At what pressure does HfSnSe4 (P-3m1) reach a lattice parameter c of 11.7952 Å, to within 0.0200 Å? Calculations with CHGNet 0.3.0+D3(BJ) in the chgnet package answer this. Only the settings 0, 1.5, 3 and 6 GPa are available for runs.

At 0 GPa, the first value obtained is 11.9462 Å.

The value so far is too high. Since pressure usually shortens the lattice parameters, the next run moves to 1.5 GPa, which gives 11.8083 Å. That is within the tolerance, and the search is complete.